The task is to find, among 16 crystals that contain oxygen, one whose density equals 6.955 g/cm³ within 0.100 g/cm³. Calculations with vdW-DF-C09 in SIESTA are done one candidate at a time. Below, the candidates appear with their known mean atomic mass.

```json
[
  {"candidate": "NaLaTi2O6", "structure": "P4/mmm", "mean atomic mass (u)": 35.36},
  {"candidate": "Sr2HfTiO6", "structure": "Fm-3m", "mean atomic mass (u)": 49.76},
  {"candidate": "TiO2", "structure": "I4_1/amd", "mean atomic mass (u)": 26.62},
  {"candidate": "PbZrO3", "structure": "cubic perovskite", "mean atomic mass (u)": 69.28},
  {"candidate": "GaInCu2O4", "structure": "P-3m1", "mean atomic mass (u)": 46.95},
  {"candidate": "ZnSnO2", "structure": "P3m1", "mean atomic mass (u)": 54.02},
  {"candidate": "GeSnO4", "structure": "I-4m2", "mean atomic mass (u)": 42.56},
  {"candidate": "SrSnO3", "structure": "cubic perovskite", "mean atomic mass (u)": 50.87},
  {"candidate": "PtO2", "structure": "CdI2 type", "mean atomic mass (u)": 75.69},
  {"candidate": "Ba2PbO4", "structure": "I4/mmm", "mean atomic mass (u)": 77.98},
  {"candidate": "In2O3", "structure": "P3_121", "mean atomic mass (u)": 55.53},
  {"candidate": "GeSnO2", "structure": "Imma", "mean atomic mass (u)": 55.83},
  {"candidate": "TiNbO4", "structure": "Cmmm", "mean atomic mass (u)": 34.13},
  {"candidate": "WO3", "structure": "ReO3 type", "mean atomic mass (u)": 57.96},
  {"candidate": "ZrO2", "structure": "I4_1/amd", "mean atomic mass (u)": 41.07},
  {"candidate": "InOF", "structure": "Fddd", "mean atomic mass (u)": 49.94}
]
```

Earlier results for crystals that contain oxygen show a pattern. Those with a higher mean atomic mass mostly have a higher density. This guides the choice of candidates.

First, GeSnO2 is calculated. Its density is 5.798 g/cm³. This is too low. The next candidate should have a higher mean atomic mass. We take PbZrO3, with a mean atomic mass of 69.28 u. It gives 8.019 g/cm³. A linear estimate from the last two results points to a mean atomic mass near 62.84 u. The closest candidate left is WO3, with 57.96 u. Its value is 6.939 g/cm³. The search is complete after three runs. This is the crystal sought.